# The biaxial strain in its plane at which ZrSnTe4 (single layer) attains a prescribed mean nearest-neighbour distance

This search seeks the biaxial strain in its plane for which the mean nearest-neighbour distance of ZrSnTe4 (single layer) equals 2.9447 Å within 0.0010 Å. All runs are MACE-MPA-0 calculations in MACE 0.3.16. Only the settings -2, -1, 0, +1 and +2 % are available for calculation.

Run 1 is at +2 % and gives 2.9526 Å.

The search has so far given a value that is too high. We used the fact that stretching a crystal usually moves its atoms apart to choose the next setting. That setting is 0 %. The result is 2.9385 Å.

A linear estimate from the last two runs places the target near +0.9 %. The run at +1 %, the nearest available setting, gives 2.9454 Å.

The target is met within the tolerance. The search ends with this run.